## Finding the strain along [001] under uniaxial stress that gives NiIrSiGe (Pmc2_1) a wanted mean nearest-neighbour distance

The question is which strain along [001] under uniaxial stress gives NiIrSiGe (Pmc2_1) a mean nearest-neighbour distance of 2.3586 Å, allowing a deviation of 0.0006 Å. I answer it with VASP 6.6.1, at the LDA level. Calculations can be done at 0, +1.2, +2.4 and +3.6 % and at no other settings.

A first calculation at 0 % yields 2.3456 Å. Because stretching a crystal usually moves its atoms apart, a value that is too low tells me which side to search. I choose +1.2 % and obtain 2.3497 Å. From the last two runs, a straight line points to about +3.8 %. At +3.6 %, the nearest available setting, the result is 2.3586 Å. This result lies close enough to 2.3586 Å, and the search ends after three runs.